The aim is a density of 6.430 g/cm³ for SbAs3 (Pm), within 0.009 g/cm³, by changing the strain along [001] under uniaxial stress. Each setting was calculated with PBEsol+D3(BJ), using SIESTA. One thing to be aware of is that the setting cannot be varied freely. Runs are possible at -1.6, -0.8, 0, +0.8 and +1.6 % and at no other values.

A first run at 0 % gives 6.380 g/cm³. The current result is too low, and stretching a crystal usually lowers its density. Putting those two together, the next setting to try was -0.8 %. It gave 6.427 g/cm³. That is within the tolerance, so the search stops here.